## Candidates from crystals that contain indium for a given effective hole mass

Target: an effective hole mass of 0.657 mₑ, within 0.060 mₑ, for one of 12 crystals that contain indium. Calculations are done one at a time with PBE in SIESTA. Geometries come from an earlier relaxation with PBEsol. From previous calculations, the band gap of each candidate is listed below.

| candidate | band gap (eV) |
|---|---|
| Sc4InN5 (C2/m) | 0.717 |
| Sc6AlIn3N10 (Pm) | 1.139 |
| AlGa2InO6 (R3) | 2.651 |
| ScAlGa4In2O12 (P1) | 2.169 |
| Al3InO6 (R32) | 3.718 |
| NbInS2O2 (P2_1) | 1.535 |
| AlGaIn2O6 (P-6m2) | 1.874 |
| ZnIn2S4 (spinel) | 1.500 |
| Ga3In3SbP5 (P31m) | 0.914 |
| Al3InO6 (R-3) | 3.688 |
| GaIn2BN4 (P3m1) | 0.521 |
| ScAlInN3 (P3m1) | 1.677 |

For crystals that contain indium, earlier results link a larger band gap with a larger effective hole mass in most cases. Candidates are picked with this in mind.

Run 1 is AlGaIn2O6. Result: 1.786 mₑ.

Since the value is too high, a crystal with a smaller band gap is chosen next. This is GaIn2BN4, with 0.521 eV, and it gives 0.286 mₑ.

The last two results, joined by a straight line, point to a band gap of about 0.856 eV. Taking Ga3In3SbP5, at 0.914 eV, gives 0.173 mₑ.

Ga3In3SbP5 does not fit the trend and moves the value away from the target. The band gap cannot be the whole story. To bring the value up, ScAlInN3 is chosen (band gap 1.677 eV, larger). Result: 0.698 mₑ.

It meets the target of 0.657 mₑ. This is the crystal sought.